Question: which of 11 crystals that contain lead has a maximum atomic spin moment of 3.504 μB, within 0.100 μB? We calculate the maximum atomic spin moment with PBE in the unnamed code, one candidate at a time. The table lists the mean nearest-neighbour distance of every candidate, taken from earlier calculations.

```
candidate,mean nearest-neighbour distance (Å)
BaMnPbBi (Imm2),3.128
FePb (P2_13),2.778
TiNbPb2O6 (P4/mmm),2.156
SrRu2PbO6 (Imm2),2.110
Tl2FePb2O6 (I4/mmm),2.246
RuPbO3 (cubic perovskite),2.160
SrNd4PbO8 (Amm2),2.361
BaMnPbAs (Imm2),2.928
BaMnPbSb (Imm2),3.076
Fe3Pb (Fm-3m),2.661
TiRuPb2O6 (Fm-3m),2.147
```

Earlier results for crystals that contain lead show that those with a larger mean nearest-neighbour distance mostly have a larger maximum atomic spin moment. That guides the choice here. The first run, for BaMnPbBi, gives 3.886 μB. Since that is too high, we pick a crystal with a smaller mean nearest-neighbour distance, namely BaMnPbSb at 3.076 Å. It gives 3.792 μB. Above target. Next is BaMnPbAs, with a smaller mean nearest-neighbour distance of 2.928 Å. Result: 3.574 μB. This is the crystal that was sought, with a value matching 3.504 μB.